### Biaxial strain in the (0001) plane as a handle on the band gap of WMoS4 (P-6m2)

What we want is the biaxial strain in the (0001) plane at which WMoS4 (P-6m2) has a band gap of 1.070 eV, give or take 0.010 eV. To find it, we run G0W0@LDA calculations in ABINIT 10.8.3. One thing to keep in mind is that the structures were relaxed beforehand with a different method, PBE+D3(BJ). The runs available to us cover -2, -1, 0, +1 and +2 %, and nothing in between.

We start at 0 % and get 1.301 eV.

Since the value is above the target and one run doesn't show the direction, we add a second run at +1 %, which gives 1.253 eV.

Since the step was in the right direction but too small, +2 % is next, and it gives 1.077 eV.

Here the result is inside the tolerance, and the search is done after three runs.

Here are all the runs from above, listed in the order they were done.

| strain (%) | band gap (eV) |
|---|---|
| 0 | 1.301 |
| 1 | 1.253 |
| 2 | 1.077 |